## Screening of crystals that contain oxygen for a target density

Target: a density of 8.48 g/cm³ within 0.30 g/cm³, among 13 crystals that contain oxygen. Each candidate was calculated individually with PET-MAD-S 1.6 using UPET. The following table lists the known mean atomic mass of each candidate.

| candidate | structure | mean atomic mass (u) |
|---|---|---|
| Na2CrO4 | Cmcm | 23.14 |
| ZrHfO4 | P4/mmm | 55.62 |
| HfWSi4Sn2O16 | P-4m2 | 40.34 |
| Y3NbO7 | Cmmm | 42.87 |
| CaCO3 | R-3c | 20.02 |
| LuPb2AsO6 | P4/mmm | 76.03 |
| GaAuO2 | P6_3/mmc | 74.67 |
| V2MoO8 | Cmm2 | 29.62 |
| Ba2ZnGe2O7 | P-42_1m | 49.77 |
| TiSeO4 | Cmmm | 31.81 |
| Ca2ZrTiO6 | Fm-3m | 31.52 |
| HfGeO4 | I4_1/a | 52.52 |
| Li8GeO6 | P6_3cm | 14.94 |

Earlier results for crystals that contain oxygen show that those with a higher mean atomic mass mostly have a higher density. This trend guided the choice of candidates.

For CaCO3, the first candidate, the calculated density is 2.70 g/cm³. This is below the target, so a crystal with a higher mean atomic mass was chosen next: ZrHfO4, whose mean atomic mass is 55.62 u. It gives 8.52 g/cm³. With this result within the tolerance, the search is complete. It required two runs.